### Choosing the biaxial strain in the (100) plane to tune the mean nearest-neighbour distance of SiGeSn (Cm)

We searched for the biaxial strain in the (100) plane that brings the mean nearest-neighbour distance of SiGeSn (Cm) to 2.5251 Å within 0.0010 Å, using optB88-vdW in CP2K. The possible settings are 0, +0.8, +1.6 and +2.4 %, and no others.

The first run, at +2.4 %, gives 2.5505 Å. So far the result is too high, and stretching a crystal usually moves its atoms apart. The search therefore moves to +1.6 %, with 2.5426 Å. A straight line through the last two runs reaches the target near -0.17 %. The nearest available setting, 0 %, gives 2.5254 Å. The target, 2.5251 Å, is met within tolerance, and the search ends.